**Adjusting the pressure to reach a wanted minimum optical phonon frequency in H2C11OF4 (P-1)**

Our target is a minimum optical phonon frequency of 60.96 cm⁻¹ for H2C11OF4 (P-1), with a tolerance of 1.00 cm⁻¹. The quantity to vary is the pressure. Calculations are done with rVV10 in the unnamed code. Only the settings 0, 2, 4 and 6 GPa are available for the calculations.

Start with a run at 2 GPa. This gives 46.20 cm⁻¹. This is too low. One run alone does not tell us which way to go, so we try 6 GPa. It gives 61.61 cm⁻¹. This lies within the tolerance, so we are done.